Choosing the biaxial strain in its plane for a wanted maximum zone-centre phonon frequency without LO shift of ZnSnTe2 (single layer)

Target: a maximum zone-centre phonon frequency without LO shift of 205 cm⁻¹ for ZnSnTe2 (single layer), within 1 cm⁻¹. The biaxial strain in its plane is varied in PBEsol runs with VASP 6.6.1. Calculations can be done at -1.5, 0, +1.5 and +3 % and at no other settings.

At 0 %, the first run gives 212 cm⁻¹.

This is above the target. With a single run the direction is unclear, so +1.5 % is tried next: 205 cm⁻¹.

The result is within tolerance, which ends the search after two runs.